A search among crystals of three elements for a chosen elastic constant C44

Which of 10 crystals of three elements has an elastic constant C44 of 91 GPa, within 3 GPa? The elastic constant C44 is calculated for one candidate at a time, with MACE-MPA-0 in MACE 0.3.16.

From earlier calculations, we already have the volume per atom for each candidate:

```
candidate         structure  volume per atom (Å³)
GaNi7P2              I4/mmm                  11.8
Mn2FeGe               F-43m                  11.8
Si5Ge2C3                R3m                  14.8
NbCo2Cu                P3m1                  13.3
Li6FePb2              P-62m                  19.5
BaNbO3     cubic perovskite                  14.3
SrGeN2               P4/nmm                  14.3
In4PN3                P-43m                  18.0
Cu4AsP                 P4mm                  13.8
Al6Cu2Ru             I4/mmm                  16.5
```

The choice is guided by earlier results. In crystals of three elements, a larger volume per atom mostly comes with a lower elastic constant C44.

We start with Li6FePb2. The result is 2 GPa.

Too low. We move to a smaller volume per atom and pick Cu4AsP (13.8 Å³). The result is 16 GPa.

The value is below the target. Next is GaNi7P2, with a smaller volume per atom of 11.8 Å³. It gives 93 GPa.

It meets the tolerance. This crystal is the answer, found after three runs.